**Worked example: choosing from crystals of space group I4mm by elastic constant C13**

Among 14 crystals of space group I4mm, which one has an elastic constant C13 equal to 112.39 GPa, to within 4.00 GPa? We answer this by calculating the elastic constant C13 of candidates in turn, using r2SCAN in the unnamed code. Earlier calculations have provided the volume per atom for every candidate. These are collected in the following table.

```
candidate     volume per atom (Å³)
BaSr2CaSb2O                 31.349
BaCa3Sb2O                   28.567
TiAlCu                      14.273
TiWGe                       15.451
ScIrSi3                     16.189
TiAlRu                      14.685
LaGa3Rh                     19.754
Ca4BiSbO                    26.098
Nb2V2Si4As3P                14.988
Ta2V2Si4As3P                14.937
KNa2AuO2                    18.150
Ca4BiAsO                    24.841
Ca4BiPO                     24.388
Ti2V2Si4As3P                14.715
```

We are guided by earlier results for crystals of space group I4mm: within this group, a larger volume per atom mostly goes with a lower elastic constant C13.

Take TiAlRu first. Its calculated elastic constant C13 is 134.11 GPa. That is too high, so we turn to a crystal with a larger volume per atom: KNa2AuO2, whose volume per atom is 18.150 Å³. It gives 37.36 GPa. From a linear estimate, a volume per atom of about 15.463 Å³ should hit the target. Of the remaining crystals, TiWGe is closest at 15.451 Å³, and its result is 118.75 GPa. A straight line through the last two results puts the target at a volume per atom of about 15.662 Å³. Of the candidates left, ScIrSi3 (16.189 Å³) comes nearest, and it gives 111.77 GPa. So this is the crystal we were seeking, and no further candidates need be examined.